### Finding the share of Gd replaced by Y that gives a target lattice parameter b for GdScO3 (Pnma)

Calculations with r2SCAN in the unnamed plane-wave code were used to find the share of Gd replaced by Y at which the lattice parameter b of GdScO3 (Pnma) is 7.945 Å, within 0.002 Å. Only 0, 25, 50, 75 and 100 % can be run, and nothing in between.

The initial calculation at 50 % gives 7.927 Å. The value is below target. To find the direction, a second run at 100 % gives 7.911 Å. That step went the wrong way, so next is 25 %, on the other side: 7.936 Å. Right direction, too short. Going further, to 0 %, gives 7.945 Å. That is within the tolerance of the target, so the search stops here after four runs.